Finding the share of Bi replaced by Y that gives Bi2SeO2 (I4/mmm) a set volume per atom

The task: find the share of Bi replaced by Y that gives Bi2SeO2 (I4/mmm) a volume per atom of 17.8 Å³, within 0.1 Å³. We calculate with SG4 in VASP. Our data set gives results at 0, 25, 50, 75 and 100 % only.

We start at 50 %. The result is 17.5 Å³. The value is too low. One run does not show which way to go, so we try 75 %. It gives 17.3 Å³. This moves away from the target. So the next run uses 25 %, in the opposite direction. It yields 17.8 Å³. We are within the tolerance now, and the search stops after three runs.